### On the strain along [001] under uniaxial stress required for a given minimum direct gap of Ba2TaBiO6 (C2/m)

For Ba2TaBiO6 (C2/m), the strain along [001] under uniaxial stress is sought at which the minimum direct gap comes to 2.766 eV, within 0.007 eV. Each run is a calculation with r2SCAN in VASP. The set of settings at which calculations were possible is limited to -0.75, 0, +0.75 and +1.5 %.

At 0 %, the initial run yields 2.886 eV.

Being too high, the first value calls for a second run, since the appropriate direction cannot be inferred from one result. At +0.75 %, the value is 2.827 eV.

A straight line through the last two results reaches the target at about +1.53 %. The nearest available setting is +1.5 %, which gives 2.768 eV.

Since this agrees with the target of 2.766 eV to within the tolerance, the search concludes after three runs.

The complete sequence of runs is given in the table that follows, beginning with the earliest.

```
strain (%)  minimum direct gap (eV)
0                             2.886
0.75                          2.827
1.5                           2.768
```